We search 12 crystals that contain cadmium for one with an effective hole mass of 0.16 mₑ to within 0.01 mₑ, running TASK calculations in VASP 6.6.1 one candidate at a time. Before these calculations, all structures had been relaxed with r2SCAN. Here is the band gap of each candidate, as found in earlier calculations.

\begin{tabular}{lrr}
\hline
candidate & structure & band gap (eV) \\
\hline
Cd2SiGeAs4 & I-4 & 1.1 \\
Zn3Cd3Se2S4 & P3m1 & 2.7 \\
Cd2SiGeP4 & I-4 & 2.0 \\
ZnCdHgS3 & Imm2 & 1.8 \\
MgCdSi2P4 & I-4 & 2.2 \\
Cd2SiGeAs2P2 & C2 & 1.6 \\
TiCdN2 & P3m1 & 1.3 \\
BeCd2Se3 & Cc & 2.7 \\
ZnCdHgTe3 & Imm2 & 1.1 \\
AlCdSbS & R3m & 1.4 \\
MgCd2Se2S & P3m1 & 1.4 \\
ZnCdHgSe3 & Imm2 & 1.2 \\
\hline
\end{tabular}

Earlier results give us a hint for crystals that contain cadmium. Those whose band gap is larger mostly have an effective hole mass that is larger, so we pick candidates with that in mind.

We start with ZnCdHgS3, whose effective hole mass comes out as 0.40 mₑ. With the result above the target, the next choice is Cd2SiGeAs4, which has a smaller band gap of 1.1 eV. Its result is 0.16 mₑ. That meets the target of 0.16 mₑ, and this crystal is the one we were after.